We seek the pressure at which the lattice parameter b of VGaO4 (Cmmm) comes to 6.494 Å, within 0.010 Å. Each run is a calculation with PBEsol in VASP 6.6.1. The settings open to calculation are 0, 5, 10 and 15 GPa.

A first calculation at 0 GPa gives 6.586 Å. The current value is too high. Since pressure usually shortens the lattice parameters, the setting should move accordingly. The next run uses 10 GPa. Its value is 6.424 Å. A linear estimate from the last two runs puts the target near 5.7 GPa. We run at 5 GPa, the closest available setting, and obtain 6.496 Å. This lies within the tolerance. The search ends here.